Our question is at what biaxial strain in the (001) plane the volume per atom of Co6Pd (C2/m) reaches 11.844 Å³, allowing a tolerance of 0.030 Å³. To answer it, we run calculations with PET-OMat-S in UPET. Only -2.4, -1.2, 0, +1.2 and +2.4 % are available as settings for the runs, and any answer must be chosen from among them.

To get started, we calculate at -2.4 % and obtain 11.274 Å³. Because the current value is too low, we need to push it the other way. Here a basic physical fact helps: stretching a crystal usually gives it more volume. Following it, we choose 0 % and obtain 11.578 Å³. From a linear estimate based on the latest two runs, the target should be reached at about +2.1 %. We choose +2.4 % as the nearest setting and obtain 11.844 Å³. This is close enough to 11.844 Å³ to count as a match, so no further runs are needed. In total we made three runs.

It helps to see the runs side by side, so the table that follows collects them in the order we ran them.

```
strain (%),volume per atom (Å³)
-2.4,11.274
0,11.578
2.4,11.844
```